At which strain along [100] under uniaxial stress does the transverse strain of Ag4SiGeS6 (P1) reach -0.33 %, give or take 0.07 %? Calculations with PBEsol in VASP can answer that. The possible settings are -2, -1, +1 and +2 %. Runs at other values are not an option.

To begin with, a run at -2 % gives 0.69 %.

The value so far is too high. Since a crystal that is stretched in one direction usually shrinks across it, the next setting to try is +1 %, which gives -0.34 %.

That is within the tolerance, so the search ends here after two runs.